## Screening crystals of space group P3m1 for a target density of states near the Fermi level

This brief records a search among 12 crystals of space group P3m1 for a density of states near the Fermi level of 0.13 states/eV per atom (tolerance 0.02 states/eV per atom). Each candidate is calculated in turn with GPAW 26.7.0 at the r2SCAN level. The geometries were not optimised in these runs but taken from relaxations performed with r2SCAN+rVV10. Each candidate is listed below together with its known mean atomic mass.

| candidate | mean atomic mass (u) |
|---|---|
| AlBAsN | 32 |
| AlBPN | 21 |
| MoSnTeSe3 | 97 |
| TaSi2C3 | 46 |
| GaBAsN | 42 |
| GaBPN | 31 |
| ZrMoTeSe3 | 92 |
| HfMoTeSe3 | 106 |
| TaReSe2S2 | 98 |
| NbReSe2S2 | 84 |
| InBPN | 43 |
| ReMoSe2S2 | 84 |

In earlier results for crystals of space group P3m1, the mean atomic mass and the density of states near the Fermi level mostly rise together, so that a higher mean atomic mass tends to accompany a higher density of states near the Fermi level. This informs the choice of candidate.

Calculation begins with TaSi2C3, which gives 0.43 states/eV per atom. The value lies above the target. Moving to a lower mean atomic mass, the next choice is AlBPN (mean atomic mass: 21 u), with the result 0.13 states/eV per atom. Since the value is sufficiently close to the target of 0.13 states/eV per atom, this is the crystal that was being looked for. The search required two runs.